# On the biaxial strain in the (0001) plane required for a prescribed density of WC (WC type)

At which biaxial strain in the (0001) plane does the density of WC (WC type) come to 15.80 g/cm³, within 0.08 g/cm³? This is determined from PBE calculations carried out in CP2K. Runs can be performed at -4.5, -3, -1.5 and 0 % and at no other settings.

At 0 %, the first calculation yields 15.56 g/cm³.

The current value is too low. It is known that stretching a crystal usually lowers its density. The search therefore moves to -1.5 %, which yields 15.96 g/cm³.

The available settings do not include one that reaches 15.80 g/cm³ within the tolerance. The results for the neighbouring settings -1.5 % and 0 % lie on either side of it, with -1.5 % the closer at 15.96 g/cm³. Linear interpolation between these results gives about -0.9 %.